Here we search for the pressure that gives SrEuTi2O6 (I-42m) a lattice parameter a of 5.4358 Å, within 0.0030 Å, using PBEsol in VASP. The choice is limited to 0, 2, 4 and 6 GPa, the only settings at which runs can be made.

Start with 0 GPa: the result is 5.4565 Å. The value is too high. Since pressure usually shortens the lattice parameters, the next setting to try is 4 GPa, which gives 5.4152 Å. A linear estimate from the last two runs points to about 2.0 GPa, so we run at 2 GPa, the closest setting, and get 5.4355 Å. This is within the tolerance, so the search stops here.